Using PBE in the unnamed code, the ionisation energy of 12 films with (001) faces is calculated one candidate at a time until one lies within 0.1 eV of 4.0 eV. The mean nearest-neighbour distance of each candidate, known from earlier calculations, is listed below.

\begin{tabular}{lrrr}
\hline
candidate & crystal structure & film & mean nearest-neighbour distance (Å) \\
\hline
HfO2(001) & rutile & 4.9 Å & 2.0055 \\
MgSiO3(001) & C2/m & 5.6 Å & 1.6961 \\
MgTe(001) & rock salt & 17.9 Å & 2.9071 \\
Pb3Se2S(001) & Immm & 13.0 Å & 2.8676 \\
SiGeN2O(001) & P2\_1 & 9.7 Å & 1.7092 \\
Sc3In2N5(001) & – & 11 Å, In at the surface & 2.2482 \\
Ba2MnO3(001) & C2/c & 6.3 Å & 2.1567 \\
In2MoO6(001) & P4\_2/mnm & 4.8 Å & 1.9776 \\
RuS2(001) & Pnnm & 9.0 Å & 2.2330 \\
SiO2(001) & rutile & 8.1 Å & 1.7034 \\
ScInN2(001) & – & 9 Å, In at the surface & 2.2473 \\
ZnSnO3(001) & C2/m & 22.9 Å & 1.9927 \\
\hline
\end{tabular}

Since earlier results for films with (001) faces mostly pair a larger mean nearest-neighbour distance with a lower ionisation energy, the candidates are chosen accordingly.

The first candidate is RuS2(001), with an ionisation energy of 4.9 eV. This is too high, so a crystal with a larger mean nearest-neighbour distance is next: Sc3In2N5(001), with a mean nearest-neighbour distance of 2.2482 Å. It gives 4.0 eV. This result lies within the tolerance, so this crystal is the one looked for.